# Search for a bulk modulus target among crystals that contain bismuth

This section searches 11 crystals that contain bismuth for a bulk modulus of 147.21 GPa within 4.00 GPa, calculating one candidate after another with r2SCAN in VASP.

For each candidate, the mean nearest-neighbour distance is available from earlier calculations. The values are these:

```
candidate	structure	mean nearest-neighbour distance (Å)
Sr6BiPN2	Fm-3m	2.7872
Sr6BiSbN2	Fm-3m	2.8220
AlInBi2	P-4m2	2.8084
YBiO3	P3m1	2.3088
NbSiBi	P4/nmm	2.7437
Bi2O3	P-3m1	2.3735
Sr6BiAsN2	Fm-3m	2.7965
Al2InBi3	P3m1	2.7884
SrCd2Bi2	P-3m1	3.0700
Al2InBiAs2	P3m1	2.5683
Rb2NbBiO6	Fm-3m	2.1946
```

In earlier results for crystals that contain bismuth, the bulk modulus mostly falls as the mean nearest-neighbour distance rises: a larger mean nearest-neighbour distance goes with a lower bulk modulus. The candidates are chosen accordingly.

The first candidate is Sr6BiPN2, with a bulk modulus of 50.54 GPa. The result falls short of the target. The next candidate has a smaller mean nearest-neighbour distance: Rb2NbBiO6 (2.1946 Å), giving 148.64 GPa. The tolerance is met, and this crystal is the one looked for. The search took two runs.